The question was which of 9 crystals of two elements had an effective hole mass of 1.80 mₑ, within 0.06 mₑ. We calculated the effective hole mass one candidate at a time, with HSE06 in VASP.

The band gap of every candidate was already known from earlier calculations. Here they are.

<table>
<tr><th>candidate</th><th>structure</th><th>band gap (eV)</th></tr>
<tr><td>Si3N4</td><td>P6_3/m</td><td>5.8</td></tr>
<tr><td>HfS2</td><td>Pca2_1</td><td>2.0</td></tr>
<tr><td>SiSn</td><td>zinc blende</td><td>1.2</td></tr>
<tr><td>GeO2</td><td>P4_12_12</td><td>5.5</td></tr>
<tr><td>HfO2</td><td>Pca2_1</td><td>6.0</td></tr>
<tr><td>MgSe</td><td>wurtzite</td><td>3.6</td></tr>
<tr><td>ZnTe</td><td>wurtzite</td><td>2.2</td></tr>
<tr><td>HfSe2</td><td>Pca2_1</td><td>1.5</td></tr>
<tr><td>BeSe</td><td>zinc blende</td><td>3.5</td></tr>
</table>

Among crystals of two elements, a larger band gap had mostly gone with a larger effective hole mass in earlier results. We used this to choose. The first candidate was BeSe. Its effective hole mass came out as 0.35 mₑ. The result was below the target. We chose HfO2, whose band gap was larger at 6.0 eV. It gave 1.82 mₑ. That result lay within the tolerance. This was the crystal looked for, found after two runs.